Using VASP with PBE, runs at several values of the biaxial strain in the (100) plane are made until the volume per atom of Al8GaInAs10 (Cm) is within 0.07 Å³ of 24.31 Å³. Runs are available only at the following settings: -2, -1, 0, +1 and +2 %.

The search starts at 0 %, which gives 24.11 Å³. Going to +1 % is the natural next step, because the value is too low and stretching a crystal usually gives it more volume. The run at +1 % gives 24.46 Å³. Between 0 % and +1 % there is no available setting, and neither of them comes within the tolerance of the target. The target, 24.31 Å³, still lies between their two results. The closer of the pair is +1 %, at 24.46 Å³, and a straight-line estimate places the target at about +0.6 %.